I looked for a crystal among 10 crystals of space group C2/m that contain tellurium with an effective hole mass of 0.38 mₑ, give or take 0.04 mₑ. Each candidate was calculated in turn with PBE in VASP. I collected the band gap of the candidates from earlier calculations in this table:

```
candidate     band gap (eV)
Sn3Pb4Te7               0.4
Ca2SnTeO6               1.3
Sb4Te3S3                0.3
CsRbCa2Y2Te6            1.4
Pb6Te5O                 0.7
RbKLa2Te4               1.7
Pb12TeSeS10             0.4
TlBiTeSe                0.4
Ca4TeCI2                0.9
CaMnTe2                 0.6
```

Earlier results for crystals of space group C2/m that contain tellurium show that those with a larger band gap mostly have a larger effective hole mass. I used this to guide the choice. For TlBiTeSe, the first one I calculated, the effective hole mass is 0.18 mₑ. To bring the value up I chose CaMnTe2, with a larger band gap (0.6 eV). It gives 0.39 mₑ. This crystal fits the target within the tolerance, and I stopped the search after two runs.